**Finding the pressure that sets the lattice parameter a of Si7Ge (Cmm2)**

The goal is a lattice parameter a of 3.874 Å for Si7Ge (Cmm2), within 0.003 Å. We vary the pressure and calculate with Tersoff in LAMMPS 22 Jul 2025. Calculations are available only at 0, 1.5, 3 and 4.5 GPa.

The first run, at 0 GPa, gives 3.912 Å. Because pressure usually shortens the lattice parameters, a result that is too high points to 1.5 GPa. That setting gives 3.896 Å.

A straight line through the last two runs reaches the target at about 3.6 GPa. The nearest available setting is 3 GPa. It gives 3.882 Å. A straight line through the last two points meets the target near 3.9 GPa. We take 4.5 GPa, the nearest setting, which gives 3.869 Å. Results for 3 GPa and 4.5 GPa enclose the target of 3.874 Å. These settings are neighbours, and both miss the tolerance. The best result is 3.869 Å, for 4.5 GPa. Interpolating linearly gives an estimate of about 3.9 GPa.